**Finding the biaxial strain in the (0001) plane at which WS2 (R3m) reaches a target effective hole mass**

The question addressed here is which biaxial strain in the (0001) plane brings the effective hole mass of WS2 (R3m) to 0.741 mₑ, to within 0.009 mₑ, and it is answered by a series of PBE+D3(BJ) calculations with VASP. The setup permits computations at -3.6, -2.4, -1.2 and 0 %, and no further settings are included in the series.

We begin at 0 %, where the calculation yields 0.625 mₑ. The extreme setting used in the first run produced a value that was too low, which leaves only one side of the range open. The run with -1.2 % follows and gives 0.672 mₑ. From a straight line through the last two points, the target should lie at about -3.0 %. The closest setting that can be used is -2.4 %, which yields 0.740 mₑ. Since this falls inside the tolerance, the search ends, after three runs in total.